At which share of As replaced by P does the band gap of AlGaIn2As4 (P-42m) come to 0.525 eV, within 0.040 eV? We answer this with calculations using PBEsol in VASP. The settings available for the runs were 0, 25, 50, 75 and 100 %, and no others.

The search begins at 100 %, with a result of 1.185 eV. Because the starting setting was already at the edge of the range, a result that is too high leaves the search with only one direction to move in. Trying 75 % next gives 0.939 eV.

Drawing a straight line through the last two results, we expect the target at about 33 %. The nearest setting we can use is 25 %. It gives 0.444 eV. The target lies between the results at 25 % and 75 %, so we try 50 %, which lies between them. It gives 0.645 eV. The results for 25 % and 50 %, two neighbouring settings, bracket the target of 0.525 eV, but each lies outside the tolerance. The nearest is the one for 25 %, which gives 0.444 eV. A straight line between the two results crosses the target at about 35 %.

The runs discussed so far are summarised below in the order in which they were performed.

```
share replaced (%)  band gap (eV)
100                         1.185
75                          0.939
25                          0.444
50                          0.645
```